The task is to find the pressure at which the lattice parameter c of LuYTa2O8 (P2) reaches 5.2800 Å, within 0.0020 Å, using MACE-MPA-0+D3(BJ) calculations in MACE. Only the settings 0, 1.5, 3 and 4.5 GPa were available for the runs.

Starting at 0 GPa, the calculation gives 5.2865 Å. With the value too high, the choice of the next setting follows from the fact that pressure usually shortens the lattice parameters. It is 1.5 GPa, with a result of 5.2762 Å. No available setting reaches the target of 5.2800 Å within the tolerance. It lies between the results for the neighbouring settings 0 GPa and 1.5 GPa, but neither comes close enough. The closest is 1.5 GPa, with 5.2762 Å, and a straight line between the two results reaches 5.2800 Å at about 0.9 GPa.